Among 13 crystals of space group P-3m1, we look for one with a formation energy of -3.1890 eV/atom within 0.1000 eV/atom, calculating the formation energy with SevenNet-0 in SevenNet for one candidate at a time. The mean atomic mass of each candidate is already known and appears in the following table.

| candidate | mean atomic mass (u) |
|---|---|
| HfTiN2 | 64 |
| GaMo4P2C | 66 |
| ZrHfIn2Si2 | 93 |
| MnCr2As3 | 64 |
| Nb2SnO6 | 45 |
| HfTa2N3 | 97 |
| La3TiAl2O9 | 44 |
| Ca6SeSO4 | 35 |
| Al2GaF9 | 25 |
| VMnAs2 | 64 |
| ZrTiMo4N6 | 51 |
| WMo2N3 | 70 |
| CuAu5Sn6 | 147 |

Among crystals of space group P-3m1, a higher mean atomic mass mostly goes with a higher formation energy, according to earlier results. The search uses this to pick the next candidate.

We calculate HfTiN2 first and obtain -1.7106 eV/atom. This is too high, so we turn to a crystal with a lower mean atomic mass: Al2GaF9, with 25 u, which gives -3.1873 eV/atom. With this value within the tolerance, the search has found its crystal after two runs.